**Finding the pressure that gives Zr2SN2 (P-3m1) a chosen mean nearest-neighbour distance**

At which pressure does the mean nearest-neighbour distance of Zr2SN2 (P-3m1) reach 2.228 Å, within 0.001 Å? We answer this with PBEsol calculations in VASP. We can run the calculation only at 0, 2, 4 and 8 GPa.

We begin at 0 GPa and obtain 2.258 Å. So far the value is too high. Given that pressure usually brings the atoms closer together, the search turns to 2 GPa, where the calculation yields 2.250 Å. A straight line through the last two runs reaches the target at about 7.5 GPa. The nearest available setting is 8 GPa, and it gives 2.228 Å. This lies within the tolerance, and the search ends after three runs.